A search among films with (11-20) faces for a chosen ionisation energy

Goal: an ionisation energy of 5.65 eV, to within 0.05 eV. The candidates are 11 films with (11-20) faces. r2SCAN calculations in VASP are run for one at a time. All structures come from an earlier relaxation with PBE. Earlier calculations give the band gap of each candidate. The table lists them.

| candidate | crystal structure | film | band gap (eV) |
|---|---|---|---|
| Al4InSb5(11-20) | R3m | 8.9 Å | 1.0 |
| Al2AsP(11-20) | P3m1 | 6.0 Å | 1.4 |
| AlAs(11-20) | wurtzite | 8.1 Å | 2.1 |
| La2Se2S(11-20) | P-6m2 | 7.0 Å | 1.1 |
| MgSiN2(11-20) | P3m1 | 4.7 Å | 1.9 |
| Ga5As3P2(11-20) | R3m | 4.0 Å | 2.0 |
| Al2CO(11-20) | P-6m2 | 5.2 Å | 2.1 |
| MgTe(11-20) | wurtzite | 9.2 Å | 3.3 |
| Al5AsP4(11-20) | R3m | 7.8 Å | 1.6 |
| Al3GaPN3(11-20) | P3m1 | 5.0 Å | 1.5 |
| BeSe(11-20) | – | 11 Å, Se at the surface | 3.6 |

Earlier results for films with (11-20) faces show a trend. Those with a larger band gap mostly have a higher ionisation energy. This guides the choice.

We start with AlAs(11-20). The result is 5.80 eV. Too high. We move to a smaller band gap and pick MgSiN2(11-20) (1.9 eV). The result is 5.32 eV. Next comes a linear estimate: a band gap of about 2.0 eV. That points to Ga5As3P2(11-20), whose band gap is 2.0 eV. It gives 5.62 eV. That is close enough to 5.65 eV. The search ends after three runs.